### Search among crystals of space group Pm that contain tin for a target estimated Vickers hardness

The task is to find, among 9 crystals of space group Pm that contain tin, one with an estimated Vickers hardness of 4.3 GPa within 0.3 GPa. The estimated Vickers hardness is calculated with PET-MAD-S 1.6 in UPET, candidate by candidate.

The table lists the volume per atom of each candidate as obtained in earlier calculations.

| candidate | volume per atom (Å³) |
|---|---|
| Si4GeSn3 | 25.803 |
| Ge3Sn3N8 | 14.493 |
| Si5SnC6 | 11.248 |
| Si6Ge3Sn7 | 26.901 |
| Si3Ge2SnN8 | 11.882 |
| Si5Sn7 | 28.160 |
| Ge2SnN4 | 13.664 |
| Si5Ge5SnC | 20.306 |
| Si10GeSn | 21.409 |

In earlier results for crystals of space group Pm that contain tin, the estimated Vickers hardness is mostly lower where the volume per atom is larger. This is used to pick candidates.

We start with Si5Ge5SnC. Its estimated Vickers hardness comes out as 7.2 GPa.

This is too high, so next is a crystal with a larger volume per atom: Si10GeSn, with 21.409 Å³. It gives 7.5 GPa.

The result for Si10GeSn runs against the rule of thumb, showing that volume per atom is not the only factor. We continue. Since the value is too high, we pick Si4GeSn3, whose volume per atom is larger at 25.803 Å³. The result is 5.0 GPa.

The last two results, joined by a straight line, point to a volume per atom near 27.033 Å³. Among those left, Si6Ge3Sn7 at 26.901 Å³ is closest, and it gives 4.5 GPa.

With the target, 4.3 GPa, met, this is the crystal sought. The search ends after four runs.